At which biaxial strain in the (0001) plane does the mean nearest-neighbour distance of YGa2 (P6/mmm) reach 2.6962 Å, within 0.0020 Å? Calculations with PBEsol in the unnamed plane-wave code answer this. The choice of setting is restricted to 0, +1.2, +2.4 and +3.6 %.

The first run, at +2.4 %, gives 2.6768 Å. The current value is too low. It is known that stretching a crystal usually moves its atoms apart, so the search moves to +3.6 % and obtains 2.6962 Å. The target 2.6962 Å is met within the tolerance, which ends the search after two runs.